This entry seeks the pressure at which NaBr (rock salt) has a Poisson's ratio of 0.310. A deviation of 0.003 is accepted. The runs use PBEsol in VASP. Only the settings 0, 2, 4 and 6 GPa are available for runs.

The search starts at 0 GPa. The value there is 0.264.

The opening run used the extreme setting at one end. Its value lay below the target. The remaining candidates all lie on one side of it. Of these, 4 GPa comes next. It yields 0.311.

The tolerance is met. The search is complete after two runs.